**Ta5NbC6 (Pmmm): the share of Ta replaced by Cr required for a prescribed formation energy**

For Ta5NbC6 (Pmmm), we searched for the share of Ta replaced by Cr yielding a formation energy of 0.00 eV/atom within 0.03 eV/atom, with each run calculated at the PBEsol level in VASP 6.6.1. Runs can be carried out only at 0, 40, 60, 80 and 100 %, with no intermediate settings.

The first run, at 60 %, gives -0.19 eV/atom. This falls below the target, so a second run at 40 % was needed to see which way to proceed, and it gives -0.36 eV/atom. According to a linear estimate from the last two runs, the target is reached at about 82 %. At 80 %, the closest available setting, we find -0.09 eV/atom. The linear estimate based on the last two runs is about 93 %, and the closest setting that can be used, 100 %, gives 0.01 eV/atom. The value is within the tolerance, which ends the search.